The task is to determine the strain along [001] under uniaxial stress at which the mean nearest-neighbour distance of V6SiAs (Pm-3) reaches 2.3821 Å, within 0.0005 Å. This is addressed by calculations with r2SCAN in VASP 6.6.1. Only the following settings can be evaluated: -1.5, -1, -0.5 and 0 %.

At 0 %, the initial run gives 2.3853 Å. With the result too high, the next setting is chosen on the side indicated by physics: stretching a crystal usually moves its atoms apart. The run at −0.5 % returns 2.3820 Å. This meets the tolerance, and the search is complete after two runs.